**Screening crystals that contain cadmium for a specified mean nearest-neighbour distance**

Which of 13 crystals that contain cadmium has a mean nearest-neighbour distance of 2.13 Å, within 0.03 Å? To find out, the mean nearest-neighbour distance was calculated for one candidate after another with PBE in VASP.

Below is a table of the candidates with their mean atomic mass, which is already known.

```
candidate     structure  mean atomic mass (u)
Cd3PbSeS3          P3m1                  89.9
ZnCdSeS              Cm                  72.2
Cd2Bi2O7           C2/m                  68.6
GaInCd2O5      P6_3/mmc                  54.4
ZrCdSbN            P3m1                  84.9
MgZn4CdO6            R3                  41.2
BaCd2P2           P-3m1                  84.8
ZnAl2In2CdO8       Imm2                  42.1
CdSb          NiAs type                 117.1
ZnCd5S6            C2/m                  68.3
In2CdTe2Se2          C2                 107.9
MgZn3Cd2O6         P3m1                  45.1
ZnCdSn2O4            Cm                  59.9
```

In earlier results for crystals that contain cadmium, the mean atomic mass and the mean nearest-neighbour distance mostly rise together, with a higher mean atomic mass going with a larger mean nearest-neighbour distance, and this guided the choice.

The calculation for Cd3PbSeS3, the first candidate, gives 2.63 Å.

As this is too high, a crystal with a lower mean atomic mass was needed, and GaInCd2O5, at 54.4 u, gives 2.11 Å.

This lies close enough to the target of 2.13 Å, so the search ended with this crystal after two runs.